CuBiO2 (P2_1/m): setting the maximum zone-centre phonon frequency without LO shift by way of the biaxial strain in the (001) plane

Here the task is to find which biaxial strain in the (001) plane gives CuBiO2 (P2_1/m) a maximum zone-centre phonon frequency without LO shift of 652 cm⁻¹, within 1 cm⁻¹, and PBEsol calculations in VASP do the work. Now, runs can be done at -2.25, -1.5, -0.75 and 0 %, but not at any other setting.

The first run is at -0.75 %, and it comes out at 641 cm⁻¹. The value falls short, and with only one point we don't know which way to go. A second run at 0 % gives 634 cm⁻¹.

From the last two runs, a straight line suggests about -1.93 %. So -2.25 % is next, being the nearest we have, and it comes out at 652 cm⁻¹. That result is within the tolerance, and the search ends.